Goal: a mean nearest-neighbour distance of 2.858 Å ± 0.002 Å for Ag (hcp), by varying the thickness of a film with (0001) faces. Calculations: MEAM, LAMMPS 22 Jul 2025. Only the settings 4.7, 9.4, 14.1 and 18.8 Å are available for runs.

The run at 14.1 Å comes out at 2.852 Å.

Too low, and one run shows no direction, so a second run follows at 18.8 Å: 2.858 Å. The result is close enough to 2.858 Å, so the search is complete after two runs.